Among 9 crystals that contain tungsten, I want one whose elastic constant C12 is 43.36 GPa, within 7.00 GPa. I run PBE in Quantum ESPRESSO, one candidate after another.

From previous calculations, the candidates have the following formation energies:

<table>
<tr><th>candidate</th><th>formation energy (eV/atom)</th></tr>
<tr><td>Rb2WI6 (Fm-3m)</td><td>−0.795</td></tr>
<tr><td>Rb2WCl6 (Fm-3m)</td><td>−1.389</td></tr>
<tr><td>WN (WC type)</td><td>−0.081</td></tr>
<tr><td>Rb2WBr6 (Fm-3m)</td><td>−1.127</td></tr>
<tr><td>Li2WGeO6 (R-3)</td><td>−1.986</td></tr>
<tr><td>NiW3 (Cu3Au type)</td><td>0.183</td></tr>
<tr><td>WO3 (ReO3 type)</td><td>−2.112</td></tr>
<tr><td>WSiGe (I4mm)</td><td>−0.100</td></tr>
<tr><td>TiAl5CoW (P4/mmm)</td><td>−0.174</td></tr>
</table>

I rely on a trend seen in earlier results for crystals that contain tungsten: a higher formation energy usually means a higher elastic constant C12.

1. First candidate: NiW3. Result: 251.08 GPa.
2. That is above the target. Next is Li2WGeO6, with a lower formation energy of −1.986 eV/atom. Result: 66.36 GPa.
3. Too high. Moving to a lower formation energy, the next choice is WO3 (−2.112 eV/atom), which yields 43.74 GPa.

That is the crystal sought. I needed three runs to find it.